This section seeks the share of Ga replaced by Al that brings the mean nearest-neighbour distance of Ga6SbAs3P2 (Cm) to 2.422 Å, within 0.001 Å. The calculations are done with r2SCAN in VASP. Within this work, runs are possible at 0, 33.3, 50, 83.3 and 100 % and at no other settings.

At 100 %, the first run yields 2.428 Å.

A value that is too high at an end of the range leaves just one direction to go. So the search moves to 83.3 %. This run gives 2.426 Å.

From a straight line through the last two points, about 50 % should reach the target. Running at the nearest setting, 50 %, gives 2.422 Å.

Here the tolerance is met, and the search stops after three runs in total.